The task is to bring the lattice parameter a of AlGaIn2S6 (P-6m2) to 3.9339 Å, within 0.0010 Å, by changing the pressure. Each run is an r2SCAN calculation in the unnamed plane-wave code. Only a fixed set of settings can be used. These are 0, 0.5, 1, 1.5 and 2 GPa.

We begin with 0 GPa and obtain 3.9535 Å. So far the result is too high. Because pressure usually shortens the lattice parameters, the next setting is 1 GPa. It gives 3.9385 Å. The linear estimate from the last two runs is about 1.31 GPa. The closest setting we can use is 1.5 GPa. There the result is 3.9314 Å. There is no setting between 1 GPa and 1.5 GPa. The target, 3.9339 Å, falls between their results, but neither is close enough. The best we can do is 1.5 GPa, which gives 3.9314 Å. If the value changed linearly between the two, it would reach the target at about 1.32 GPa.

The next table gives every run from this text, from first to last.

```
pressure (GPa)   a (Å)
0               3.9535
1               3.9385
1.5             3.9314
```